# Search over biaxial strain in the (010) plane for the minimum direct gap of Y2GeSnO7 (Cm)

At which biaxial strain in the (010) plane does Y2GeSnO7 (Cm) have a minimum direct gap of 3.401 eV, within 0.006 eV? To be answered by optB88-vdW calculations in VASP. Before the runs, all structures had been relaxed with PBE. Runs are available only at -2.25, -1.5, -0.75 and 0 %.

First run at -0.75 % gives 3.383 eV.

To see which way to go from a value that is too low, run at -1.5 %. It gives 3.414 eV. The two neighbouring settings -1.5 % and -0.75 % bracket the target of 3.401 eV, yet both results are outside the tolerance, so the search stops here. Nearest result: 3.414 eV, for -1.5 %. Linear estimate of where the target would be reached: -1.19 %.